We want to find the biaxial strain in its plane at which WMoTe4 (single layer) has a mean nearest-neighbour distance of 2.7517 Å, give or take 0.0010 Å. To get there, we run PBE in ABINIT. Keep in mind that the choices are -0.8, 0, +0.8 and +1.6 %. We can't do a run at any other setting.

The first run, at 0 %, gives 2.7443 Å. The value so far is too low, and we know that stretching a crystal usually moves its atoms apart. That points us to +1.6 %, which gives 2.7551 Å.

A straight line through the last two runs hits the target at about +1.10 %. The nearest setting we can use is +0.8 %, which gives 2.7498 Å. So the search ends without a match. The settings +0.8 % and +1.6 % sit next to each other and bracket 2.7517 Å, yet both miss the tolerance. The best we have is +0.8 % with 2.7498 Å, and interpolating linearly puts the target at roughly +1.09 %.

Here are all the runs from above, in the order we did them.

| strain (%) | mean nearest-neighbour distance (Å) |
|---|---|
| 0 | 2.7443 |
| 1.6 | 2.7551 |
| 0.8 | 2.7498 |